For Ga2O3 (C2/m), the in-plane stress is to be brought to -2.316 GPa, within 0.500 GPa, by choice of biaxial strain in the (001) plane. Each run is a calculation with MACE-MPA-0 in MACE. The set of settings for which results can be obtained is limited to -1.6, -0.8, +0.8 and +1.6 %.

The search begins at -1.6 %, where the value is -5.087 GPa. The last result is too low, and more stretching needs more tensile stress. Accordingly, +0.8 % is tried next. It yields 2.461 GPa.

The linear estimate from the last two runs is about -0.72 %. The next run is at the nearest setting, -0.8 %, and gives -2.526 GPa. This meets the target -2.316 GPa within the tolerance. The search ends, having taken three runs.